Searching crystals of three elements for a target minimum direct gap

The aim is to find, among 10 crystals of three elements, a crystal whose minimum direct gap is 1.9 eV within 0.1 eV. Each candidate is calculated in turn with HSE06 in VASP.

From earlier calculations, the formation energy of every candidate is already known.

```
candidate  structure  formation energy (eV/atom)
Li4IN           R-3m                     −0.6979
Ba3Se2S         Immm                     −2.2948
Hf3Si3N8          C2                     −1.3343
AlSiP3          Pnma                     −0.3808
ZnSiN2          R-3m                     −0.4482
CsNa2Sb      Heusler                     −0.4317
MgHgTe2        I-42d                     −0.6457
TlPbBr3         Pnma                     −1.0345
Ga3InSb4       P-43m                     −0.2306
NaBF4           Cmcm                     −3.0904
```

For crystals of three elements, earlier results show that the minimum direct gap is mostly smaller when the formation energy is higher, so the next candidate is chosen with that in mind. First up is ZnSiN2, with a result of 4.4 eV. That is too high, so a crystal with a higher formation energy comes next: Ga3InSb4, with −0.2306 eV/atom. It gives 0.4 eV. A linear estimate puts the target near a formation energy of −0.3122 eV/atom, so AlSiP3, the nearest remaining at −0.3808 eV/atom, comes next. The result is 1.9 eV. Its result matches the target of 1.9 eV within the tolerance, and the search stops after three runs.